Calculations with PBE in VASP are used to identify which of 13 films with (11-20) faces that contain antimony has a density of states near the Fermi level of 0.42 states/eV per atom, to within 0.02 states/eV per atom. They are done one candidate at a time. The mean nearest-neighbour distance of each candidate is known from earlier calculations and is listed in the following table.

| candidate | crystal structure | film | mean nearest-neighbour distance (Å) |
|---|---|---|---|
| Ga2SbP(11-20) | R-3m | 5.6 Å | 2.576 |
| Pd2BiSb(11-20) | P-6m2 | 4.2 Å | 2.656 |
| CdSnSb2(11-20) | R3m | 7.1 Å | 2.828 |
| SnSb(11-20) | – | 9 Å, Sn at the surface | 2.945 |
| SnBi2Sb(11-20) | – | 9 Å, Sn at the surface | 3.036 |
| InAuSb2(11-20) | R3m | 9.0 Å | 2.718 |
| Mn2BiSb(11-20) | P-6m2 | 6.3 Å | 2.761 |
| InNi4Sb(11-20) | P-6m2 | 6.4 Å | 2.558 |
| Sb(11-20) | R-3m | 8.8 Å | 2.892 |
| ZnInNiSb(11-20) | P3m1 | 6.4 Å | 2.556 |
| Mg2Sb3(11-20) | P-3m1 | 7.2 Å | 2.878 |
| WMoSb2(11-20) | P-6m2 | 3.6 Å | 2.778 |
| InSb2P3(11-20) | P-6m2 | 4.7 Å | 2.597 |

Earlier results for films with (11-20) faces that contain antimony show that those with a larger mean nearest-neighbour distance mostly have a lower density of states near the Fermi level. This guides the choice of the next candidate. Starting with Sb(11-20), the density of states near the Fermi level is found to be 0.22 states/eV per atom. Since the value lies below the target, CdSnSb2(11-20) follows, with its smaller mean nearest-neighbour distance of 2.828 Å. It yields 0.55 states/eV per atom. According to a straight line through the last two points, the target lies at a mean nearest-neighbour distance of about 2.853 Å. The remaining candidate closest to this is Mg2Sb3(11-20) (2.878 Å), giving 0.45 states/eV per atom. The rule guiding the search and the values computed so far both point to a mean nearest-neighbour distance from 2.878 Å to 2.892 Å. Every candidate not yet tried lies outside this interval. The search therefore ends after three runs, with Mg2Sb3(11-20) closest at 0.45 states/eV per atom.